Matching a set bulk modulus within crystals of space group P4/mmm

The target is a bulk modulus of 85 GPa, with a tolerance of 8 GPa, among 11 crystals of space group P4/mmm. Each candidate is calculated in turn with PBEsol in VASP 6.6.1.

Earlier calculations give the mean nearest-neighbour distance for every candidate, as listed here.

```
candidate	mean nearest-neighbour distance (Å)
NaLaTi2O6	2.08
MnZn2	2.51
CsNaI2	3.61
ZrVB2	2.28
Mg6SbPN2	2.28
ZnCuO2	2.11
Ti3Ru2W	2.66
Ti2TaAl5	2.76
Rb2PtCl4	2.59
NbWC2	2.19
CaSn3Se2S2	2.92
```

Earlier results for crystals of space group P4/mmm show that those with a larger mean nearest-neighbour distance mostly have a lower bulk modulus. This guides the choice of candidates. Starting with Rb2PtCl4, the calculation gives 13 GPa. That is too low, so a crystal with a smaller mean nearest-neighbour distance comes next: ZrVB2, with 2.28 Å. It gives 191 GPa. Drawing a straight line through the last two points, the target lies near a mean nearest-neighbour distance of 2.46 Å. The closest candidate left is MnZn2, at 2.51 Å, with a result of 81 GPa. This is the crystal that was looked for, so the search ends here.